The question considered here is which of 14 crystals of space group R-3m has an elastic constant C44 of 35 GPa, within 7 GPa. The elastic constant C44 is calculated for one candidate at a time with PET-OMAD-S in UPET 0.3.1. Previous calculations have established the mean nearest-neighbour distance of all candidates. The values are collected in the table that follows.

| candidate | mean nearest-neighbour distance (Å) |
|---|---|
| Hf2AlC | 2.434 |
| Sb | 2.927 |
| Ca2AsBr | 2.942 |
| Ba2PI | 3.289 |
| AuPt | 2.790 |
| CaHgO2 | 2.055 |
| Bi4Te3 | 3.095 |
| NaCoO2 | 2.024 |
| ZrSn3S8 | 2.569 |
| NaScO2 | 2.199 |
| Ca4Ag2PbBi | 3.189 |
| NaGaSe2 | 2.702 |
| ZrHfN2 | 2.247 |
| AlMoN2 | 2.040 |

For crystals of space group R-3m, previous results indicate that the elastic constant C44 is mostly lower where the mean nearest-neighbour distance is larger. The choice of the next candidate is based on this trend.

Starting with NaScO2, one obtains an elastic constant C44 of 48 GPa. The value lies above the target. The search therefore turns to ZrHfN2, whose mean nearest-neighbour distance of 2.247 Å is larger, and obtains 192 GPa. For ZrHfN2, the value departs from the target rather than approaching it, which shows that the mean nearest-neighbour distance is not all that matters. The search goes on. As the result exceeds the target, the next candidate should have a larger mean nearest-neighbour distance. Ca4Ag2PbBi, with 3.189 Å, gives 20 GPa. A straight line through the last two results places the target at a mean nearest-neighbour distance of about 3.107 Å. Of the remaining candidates, Bi4Te3 comes nearest (3.095 Å), and it gives 31 GPa. Since this result is within the tolerance, the crystal in question is the one looked for.